The question here is at which strain along [001] under uniaxial stress the volume per atom of TiSiGeO6 (P2) reaches 16.42 Å³, within 0.01 Å³. We answer it with rigid-ion Morse calculations in LAMMPS 22 Jul 2025. Only the following settings are available for runs: -3.6, -2.4, -1.2 and 0 %.

To begin, we calculate at 0 %. The result is 16.62 Å³. We know that stretching a crystal usually gives it more volume. With the current value too high, the workflow steps to -1.2 % and obtains 16.56 Å³.

Going by a straight line through the two latest results, the target should be at roughly -4.0 %. So we take -3.6 %, the nearest available, and obtain 16.42 Å³. This meets the target within the tolerance. The search took three runs in total.